## Crystals that contain zinc screened by band gap

RPBE calculations in SIESTA 5.4.2, done one candidate at a time, are used to find which of 9 crystals that contain zinc has a band gap within 0.090 eV of 2.977 eV.

The table gives the known mean atomic mass of every candidate.

```
candidate   structure  mean atomic mass (u)
Mg3ZnO4          C2/c                 25.29
Mg2Zn2SeS3         Pm                 44.32
Zn2SeS          P-4m2                 60.45
Lu2ScZn9        P-3m1                 81.94
Y6ZnAg          P-6m2                 88.34
Zn5Cd2Ni5       P-3m1                 70.43
ZnCdO2           P3m1                 52.45
Mg3ZnO4         Pm-3m                 25.29
Zn2CdO3            Cm                 48.53
```

Earlier results for crystals that contain zinc show that those with a higher mean atomic mass mostly have a smaller band gap, and we use this to guide the choice. The first candidate is Zn5Cd2Ni5, and its band gap comes out as 0.000 eV. Since the result is below the target, the next candidate should have a lower mean atomic mass. We choose Mg3ZnO4 (C2/c) (25.29 u), which gives 2.976 eV. The target is met by Mg3ZnO4 (C2/c), at 2.976 eV.